The target is a band gap of 6.02 eV ± 0.20 eV. Among 10 crystals of two elements, candidates are calculated one by one using r2SCAN (unnamed code). The shortest interatomic distance of the candidates, known from previous calculations, is listed below.

| candidate | structure | shortest distance (Å) |
|---|---|---|
| KBr | rock salt | 3.304 |
| YP | zinc blende | 2.723 |
| AgCl | CsCl type | 2.940 |
| BeSe | zinc blende | 2.235 |
| RbCl | rock salt | 3.307 |
| CsCl | CsCl type | 3.586 |
| HfN | rock salt | 2.263 |
| FeBr3 | ReO3 type | 2.547 |
| PbF2 | fluorite | 2.564 |
| InP | zinc blende | 2.558 |

For crystals of two elements, a larger band gap is mostly found together with a larger shortest interatomic distance, according to earlier results. Candidates are chosen accordingly. For HfN, the first candidate, the calculated band gap is 0.00 eV. The result is too low. Next is a crystal with a larger shortest interatomic distance: CsCl, with 3.586 Å. It gives 5.91 eV. This crystal meets the criterion. The search ends after two runs.